Calculations with r2SCAN in the unnamed plane-wave code, one candidate at a time, look for a change in volume per atom of 1.222 % within 0.200 % among 9 bromine-doped crystals. Known distances to the site's neighbours of the candidates, taken from earlier calculations, are listed below.

\begin{tabular}{lrrr}
\hline
candidate & crystal structure & defect & mean distance to neighbours (Å) \\
\hline
Al2CuAsSe2 & I-4m2 & Br-doped, cell of 30 atoms & 2.73 \\
GeNi2O4 & spinel & Br-doped, cell of 28 atoms & 2.37 \\
Pb4TeS3 & Amm2 & Br-doped, cell of 32 atoms & 3.22 \\
ZnTe & P6\_422 & Br-doped, cell of 24 atoms & 2.87 \\
BaTiO3 & R3m & Br-doped, cell of 35 atoms & 2.49 \\
Sc2S3 & Fddd & Br-doped, cell of 40 atoms & 2.81 \\
RuO2 & P4\_2/mnm & Br-doped, cell of 24 atoms & 2.29 \\
In2Si2O7 & C2/m & Br-doped, cell of 44 atoms & 2.25 \\
K2PtCl4 & P4/mmm & Br-doped, cell of 28 atoms & 2.44 \\
\hline
\end{tabular}

Earlier results for bromine-doped crystals show that a larger distance to the site's neighbours mostly goes with a smaller change in volume per atom. This guides the choice of candidates.

First candidate: Br-doped Pb4TeS3, -0.366 %. Below the target, so a smaller distance to the site's neighbours is tried next. Br-doped Sc2S3, at 2.81 Å, gives 0.217 %. Since the target is undershot, the next candidate is Br-doped Al2CuAsSe2, whose distance to the site's neighbours is smaller at 2.73 Å, and it returns 1.212 %. Match found after three runs: this crystal meets 1.222 % within tolerance.